The question for this entry: which of 13 crystals of space group Cmm2 has an effective electron mass of 0.601 mₑ, within 0.020 mₑ? We calculate the effective electron mass with PBEsol in Quantum ESPRESSO 7.5, one candidate at a time. For each candidate, the minimum direct gap is known from earlier calculations and is given in the following table.

```
candidate    minimum direct gap (eV)
Sc3Al3Ga2P8                      0.8
ZrSi2GeO8                        2.4
Ba2CaTi3O9                       2.2
Ba3ZrTi2O9                       2.4
Si2GeSnO8                        2.4
Zn3CdTe2S2                       0.6
Ca2MgZnI2N2                      0.6
Hf2SiGeO8                        2.8
Ca2MgHgI2N2                      0.8
Ca2MgCdI2N2                      0.7
Mg3CdI2N2                        1.1
MgCd3Se2S2                       1.1
HfSi2GeO8                        2.6
```

Earlier results for crystals of space group Cmm2 show that those with a larger minimum direct gap mostly have a larger effective electron mass. We use this to guide the choice among the candidates.

We begin with Si2GeSnO8 and obtain 0.310 mₑ.

Since we fell short, we look for a larger minimum direct gap. Hf2SiGeO8, at 2.8 eV, gives 0.594 mₑ.

That is close enough to 0.601 mₑ, and this crystal is the one we were after.